Among 13 niobium-doped crystals, we search for one whose substitution energy is 0.962 eV within 0.100 eV. The candidates are calculated one by one with SevenNet-l3i5, using SevenNet 0.13.0. We start from results that are already available. Earlier calculations give the following values of distance to the site's neighbours for the candidates.

| candidate | crystal structure | defect | mean distance to neighbours (Å) |
|---|---|---|---|
| TaCo6W | P4/mmm | Nb-doped, cell of 32 atoms | 2.581 |
| TiTaRu2 | P4/mmm | Nb-doped, cell of 32 atoms | 2.724 |
| Sr3ZrTi2O9 | P-3m1 | Nb-doped, cell of 45 atoms | 2.010 |
| YZrN2 | R-3m | Nb-doped, cell of 28 atoms | 2.308 |
| Zr3GeO8 | I-42m | Nb-doped, cell of 24 atoms | 1.953 |
| TiTa2C3 | I4/mmm | Nb-doped, cell of 30 atoms | 2.251 |
| HfTiO4 | Pmc2_1 | Nb-doped, cell of 24 atoms | 1.964 |
| W2B | I4/mcm | Nb-doped, cell of 24 atoms | 2.803 |
| TiSi | Cmmm | Nb-doped, cell of 32 atoms | 2.811 |
| TiPd3 | P6_3/mmc | Nb-doped, cell of 48 atoms | 2.789 |
| Ti2CuAg | P4mm | Nb-doped, cell of 32 atoms | 2.923 |
| TiAl | C2/m | Nb-doped, cell of 36 atoms | 2.872 |
| ZrO2 | I4_1/amd | Nb-doped, cell of 30 atoms | 2.043 |

In niobium-doped crystals, as earlier results show, the substitution energy mostly decreases as the distance to the site's neighbours becomes larger. This served as our guide in the search.

1. We start with Nb-doped W2B, which gives −0.622 eV.
2. Since the value is too low, the next choice is Nb-doped TiTa2C3, with a smaller distance to the site's neighbours of 2.251 Å. Its result is 0.896 eV.

This crystal is the one the search was after. Finding it took two runs in total.